The task is to find, among 15 crystals that contain iron, a crystal whose elastic constant C12 is 186.39 GPa to within 6.00 GPa. Candidates are computed one by one with PBEsol in Quantum ESPRESSO.

The following table collects the formation energy of the candidates, as found in earlier calculations.

| candidate | formation energy (eV/atom) |
|---|---|
| Fe2Ni (antifluorite) | 0.54 |
| AlFe3H (Pm-3m) | -0.21 |
| ZrFe2Si2 (I4/mmm) | -0.74 |
| FePt (CsCl type) | -0.02 |
| LiFeN (P6_3mc) | -0.41 |
| BaFe2P2 (I4/mmm) | -0.89 |
| Fe3N (P-6m2) | -0.10 |
| FePd (CsCl type) | 0.09 |
| TaFe3 (Cu3Au type) | -0.06 |
| V2AlFe3 (P4/mmm) | -0.33 |
| Mg2FeH6 (Fm-3m) | -0.39 |
| Ti2Fe (I4/mcm) | -0.19 |
| VFeSb (half-Heusler) | -0.25 |
| Fe3Pt (Cu3Au type) | -0.05 |
| VFe (CsCl type) | -0.15 |

The choice is guided by what earlier results show for crystals that contain iron, namely that a higher formation energy mostly comes with a higher elastic constant C12.

The first candidate is FePt, with an elastic constant C12 of 276.88 GPa. That is too high, so next we take a crystal with a lower formation energy: LiFeN, whose formation energy is -0.41 eV/atom. It gives 150.48 GPa. A straight line through the last two results puts the target at a formation energy of about -0.30 eV/atom. Of the candidates left, V2AlFe3 comes nearest (-0.33 eV/atom), and it gives 162.47 GPa. The result lies below the target. We therefore move to Ti2Fe, with a higher formation energy of -0.19 eV/atom, and obtain 183.26 GPa. The search is therefore over: this crystal meets the requirement.